The task is to find the strain along [0001] under uniaxial stress at which Ba2CuClO2 (R-3m) has a volume per atom of 24.27 Å³, to within 0.01 Å³. The calculations use PBEsol in VASP. The choice of settings is limited to 0, +0.5, +1 and +1.5 %.

A first run at 0 % returns 24.23 Å³.

So far the result is too low. We know that stretching a crystal usually gives it more volume. This points to +1 % as the next setting, which gives 24.34 Å³.

The last two runs define a line that meets the target near +0.36 %. Running at +0.5 %, the nearest setting, gives 24.29 Å³.

Both neighbouring settings, 0 % and +0.5 %, miss the tolerance, although the target of 24.27 Å³ lies between their results. The search therefore reports +0.5 % as the closest, with 24.29 Å³. Interpolating linearly between the two results gives an estimate of about +0.33 %.

All runs from this section are collected in the following table in the order they were carried out.

| strain (%) | volume per atom (Å³) |
|---|---|
| 0 | 24.23 |
| 1 | 24.34 |
| 0.5 | 24.29 |